Among 9 films with (11-20) faces, which one reaches a surface energy of 0.998 J/m² within 0.040 J/m²? PET-OMAD-S calculations in UPET 0.3.1 test one candidate at a time.

The table gives the mean nearest-neighbour distance of the candidates, known from earlier calculations.

| candidate | crystal structure | film | mean nearest-neighbour distance (Å) |
|---|---|---|---|
| BaMg2P2(11-20) | P-3m1 | 11.0 Å | 2.684 |
| TiTa2NbC4(11-20) | R3m | 6.3 Å | 2.076 |
| Pb5Se2S3(11-20) | R-3m | 8.5 Å | 2.771 |
| InSb(11-20) | wurtzite | 6.9 Å | 2.805 |
| CuAuPdSn2(11-20) | P3m1 | 6.7 Å | 2.634 |
| InAlN2(11-20) | P3m1 | 8.2 Å | 1.919 |
| In2SiS(11-20) | R3m | 6.4 Å | 2.568 |
| Al4GaP5(11-20) | R3m | 7.8 Å | 2.331 |
| GaBP2(11-20) | P3m1 | 5.2 Å | 2.021 |

The search is guided by a trend seen in earlier results for films with (11-20) faces: where the mean nearest-neighbour distance is larger, the surface energy is mostly lower. First comes InSb(11-20). Its surface energy is 0.392 J/m². Too low, so the search moves to a smaller mean nearest-neighbour distance. The choice is CuAuPdSn2(11-20), with 2.634 Å, which gives 0.790 J/m². The last two results, joined by a straight line, call for a mean nearest-neighbour distance near 2.545 Å. Among those left, In2SiS(11-20) (2.568 Å) is closest. It gives 0.473 J/m². The result for In2SiS(11-20) moved away from the target, against the rule of thumb, so the mean nearest-neighbour distance is not all that counts. Since the value lies below the target, Al4GaP5(11-20) is chosen next for its smaller mean nearest-neighbour distance of 2.331 Å. It yields 0.990 J/m². This is the crystal that was looked for, and the search stops here.